Finding the biaxial strain in the (0001) plane that gives MgZn3O4 (P3m1) the wanted mean nearest-neighbour distance

Which biaxial strain in the (0001) plane gives MgZn3O4 (P3m1) a mean nearest-neighbour distance of 1.9627 Å, within 0.0010 Å? Calculations with rigid-ion Morse in LAMMPS settle this. Only -3.6, -2.4, -1.2 and 0 % are available as settings for the runs.

The first run, at 0 %, gives 1.9666 Å. With the value too high, we turn to -1.2 %, because stretching a crystal usually moves its atoms apart. This run gives 1.9595 Å. The search ends without a match. The neighbouring settings -1.2 % and 0 % bracket 1.9627 Å, yet both results miss the tolerance. -1.2 % comes closest at 1.9595 Å, and linear interpolation between the two puts the target at about -0.7 %.